### The mean nearest-neighbour distance of ZnBeO2 (I-42d) as a function of thickness of a film with (110) faces

Calculations with PBE in Quantum ESPRESSO 7.5 are used to answer one question: at which thickness of a film with (110) faces does ZnBeO2 (I-42d) reach a mean nearest-neighbour distance of 1.67 Å, within 0.01 Å? Runs can only be made at 4.6, 6.1, 7.6 and 9.1 Å.

We start at 4.6 Å. The result is 1.65 Å. The opening run, at one extreme of the settings, fell short of the target. Because of this, only settings on one side are left. We try 7.6 Å next and obtain 1.69 Å. The runs at 4.6 Å and 7.6 Å bracket the target. A run at 6.1 Å, which lies between them, gives 1.67 Å. The result lies within the tolerance, so no further runs are needed.

The following table sums up the runs. They are listed in the same order as they were performed.

| thickness (Å) | mean nearest-neighbour distance (Å) |
|---|---|
| 4.6 | 1.65 |
| 7.6 | 1.69 |
| 6.1 | 1.67 |